At which biaxial strain in the (111) plane does the strain normal to the plane of Cu3AsS4 (P-43m) reach -1.725 %, within 0.200 %? We answer this with calculations using PBEsol in VASP 6.6.1. Runs are available at -2, -1, +1 and +2 % and at no other settings.

A first calculation at -1 % yields 0.902 %. It helps to recall that a crystal that is stretched in a plane usually gets thinner across it. With the value too high, this points us toward +1 %, which gives -0.882 %. From a linear estimate through the last two runs we get about +1.9 %, so we run at the nearest available setting, +2 %. It gives -1.737 %. We are now close enough to the target of -1.725 %, and the search is complete after three runs.